# Finding a crystal with a target minimum direct gap among crystals of space group I-4

Which of 9 crystals of space group I-4 has a minimum direct gap of 1.625 eV, within 0.060 eV? We answer this by calculating the minimum direct gap with r2SCAN in VASP 6.6.1, one candidate after the other. The table below lists the mean atomic mass of each candidate, which is already known.

| candidate | mean atomic mass (u) |
|---|---|
| Al2HgTe4 | 109.3 |
| Ga2CuAgSe4 | 78.3 |
| In2HgTe4 | 134.4 |
| ScPS4 | 34.0 |
| Ga2HgTe4 | 121.5 |
| GaIn4P5 | 68.4 |
| Be4HgTe5 | 87.5 |
| In2CdTe4 | 121.8 |
| Tl2HgTe4 | 160.0 |

In earlier results for crystals of space group I-4, the minimum direct gap has mostly been smaller where the mean atomic mass is higher, so the mean atomic mass serves as a guide for picking candidates.

1. For the first candidate, In2HgTe4, the calculation gives 0.948 eV.
2. Since the value is too low, we pick Al2HgTe4, whose mean atomic mass is lower at 109.3 u. The calculation gives 1.528 eV.
3. The target lies above this result, so the search continues with Be4HgTe5, which has a lower mean atomic mass of 87.5 u. It yields 2.534 eV.

The search ends here without a match. Judging from the results so far and the rule that guided the search, the crystal we want should have a mean atomic mass between 87.5 u and 109.3 u, but none of the untried candidates falls in that range. The closest result was that of Al2HgTe4, at 1.528 eV.